For LaGdSO2 (P3m1), the strain along [11-20] under uniaxial stress giving a volume per atom of 18.740 Å³, with a tolerance of 0.020 Å³, was searched for. The calculations were carried out at the PBE level using VASP. Calculations can be performed only at the following settings: -3, -1.5, 0, +1.5 and +3 %.

The search was started at 0 %. The result was 18.620 Å³. A value that is too low has been obtained up to this point. Since stretching a crystal usually gives it more volume, the setting +1.5 % is selected next, and the result is 18.727 Å³. The target of 18.740 Å³ is thus met within the tolerance, and the search is ended after two runs.